This section describes a search among 12 crystals of space group P4/nmm that contain tellurium for a density of 7.500 g/cm³ (tolerance 0.100 g/cm³). Candidates were calculated sequentially with PBE in VASP. The following table gives the known mean atomic mass for every candidate.

| candidate | mean atomic mass (u) |
|---|---|
| P2Te2O | 67 |
| GaAuTe2 | 130 |
| ZrSnTe | 113 |
| NdSbTe | 131 |
| LaTaTe | 149 |
| NaAuTe | 116 |
| HfSiTe | 111 |
| PrSbTe | 130 |
| NaLiTe | 53 |
| NaCuTe | 71 |
| Bi4TeSO4 | 106 |
| As2Te2O | 84 |

The choice of the next candidate draws on earlier results for crystals of space group P4/nmm that contain tellurium, in which a higher mean atomic mass was mostly accompanied by a higher density.

For As2Te2O, taken first, the result is 5.983 g/cm³.

As the result falls short of the target, we turned to ZrSnTe, whose mean atomic mass is higher (113 u). The calculated value is 7.561 g/cm³.

This crystal meets the requirement, and no further candidates were examined.